**Looking through crystals of space group Cm for a wanted volume per atom**

Aim: among 13 crystals of space group Cm, find one with a volume per atom of 34.401 Å³ (tolerance 0.700 Å³). Each candidate is calculated in turn with PET-MAD-S 1.6, using UPET. The mean atomic mass of each candidate is already known:

| candidate | mean atomic mass (u) |
|---|---|
| Ga4Sb3As2N3 | 69.67 |
| Al2Ga3In3N8 | 44.98 |
| CdHg3Pb2Te4Se2 | 149.74 |
| AlGa3P2N2 | 40.76 |
| Cs2LiGaHF5 | 43.85 |
| Mo2AsP3 | 59.96 |
| Ga6SbAs3P2 | 68.90 |
| ScAl3In4N8 | 43.58 |
| Al2SbAs2P | 59.42 |
| GePb2C | 124.76 |
| Al2In2As3P | 67.42 |
| Sc5GaN6 | 31.55 |
| Al3GaIn2Sb6 | 92.57 |

Guide for the search: among crystals of space group Cm, the mean atomic mass and the volume per atom have mostly risen together in earlier results, a higher mean atomic mass going with a larger volume per atom.

1. The first crystal calculated is Ga4Sb3As2N3, giving 20.017 Å³.
2. Since the last result is too low, tried CdHg3Pb2Te4Se2 (a higher mean atomic mass, 149.74 u) and got 33.946 Å³.

This crystal meets the target of 34.401 Å³. Search ended after two runs.